The aim is to find, among 9 crystals that contain manganese, a crystal with a net spin moment per atom of 0.92 μB within 0.03 μB. Candidates are calculated one after another with rSCAN in VASP 6.6.1. Structural relaxation was done beforehand, with PBEsol.

Earlier calculations give the density of states near the Fermi level for every candidate, as shown in the table.

```
candidate           DOS within 0.2 eV of the Fermi level (states/eV per atom)
MnAs (NiAs type)                                                         0.47
SrMn2PbO6 (Fm-3m)                                                        0.18
LaMn2Ge2 (I4/mmm)                                                        0.77
MnFeCo2Ni4 (Pmm2)                                                        0.64
Mn3Al5Ag2 (P4/mmm)                                                       0.40
MnNiP (P-62m)                                                            0.61
MnFePd6 (P4/mmm)                                                         0.63
MnNi2Sn (Heusler)                                                        0.50
MnFe6CoNi2 (P4mm)                                                        0.68
```

Earlier results for crystals that contain manganese show that those with a higher density of states near the Fermi level mostly have a larger net spin moment per atom. This guides the choice of candidates.

1. We start with MnFe6CoNi2, which gives 2.22 μB.
2. This is too high, so a crystal with a lower density of states near the Fermi level is tried next: SrMn2PbO6, whose density of states near the Fermi level is 0.18 states/eV per atom. It gives 0.60 μB.
3. To bring the value up, the search moves to a higher density of states near the Fermi level. With 0.40 states/eV per atom, Mn3Al5Ag2 is chosen, and it gives 0.77 μB.
4. Next comes MnNiP, whose density of states near the Fermi level of 0.61 states/eV per atom is closest to the linear estimate of 0.59 states/eV per atom. Its result is 0.93 μB.

The result is close enough to 0.92 μB, so this crystal is the one the search was looking for.